## A target maximum zone-centre phonon frequency without LO shift in crystals that contain tin

Here's the question. We have 12 crystals that contain tin. Which one has a maximum zone-centre phonon frequency without LO shift of 600.73 cm⁻¹, within 20.00 cm⁻¹? We calculate the maximum zone-centre phonon frequency without LO shift with PBEsol in VASP, one candidate at a time.

The table below shows the mean nearest-neighbour distance for each candidate. We have these from earlier calculations.

| candidate | structure | mean nearest-neighbour distance (Å) |
|---|---|---|
| TiSnO4 | I-4m2 | 1.99 |
| Mg3Sn2O5 | I4/mmm | 2.10 |
| Sn4Se3S | P4/mmm | 2.92 |
| NiSn2 | P-3m1 | 2.58 |
| InNiSn | half-Heusler | 2.66 |
| Sn2SeS3 | R-3m | 2.60 |
| TiNi2Sn | Heusler | 2.61 |
| Ag2AuSn | P-3m1 | 2.87 |
| Cu2PdSn | Heusler | 2.66 |
| WSnTe8 | P422 | 2.85 |
| Mg2Sn | P6_3/mmc | 2.96 |
| GeSn2N4 | P2_1/m | 1.92 |

We look at earlier results for crystals that contain tin. Those with a larger mean nearest-neighbour distance mostly show a lower maximum zone-centre phonon frequency without LO shift. So we choose with that in mind.

1. Start with Sn4Se3S. It comes out at 165.12 cm⁻¹.
2. The value is too low, so we move to a smaller mean nearest-neighbour distance. We take Mg3Sn2O5 (2.10 Å) and get 601.78 cm⁻¹.

That is within the tolerance of the target. So we have found it, after two runs.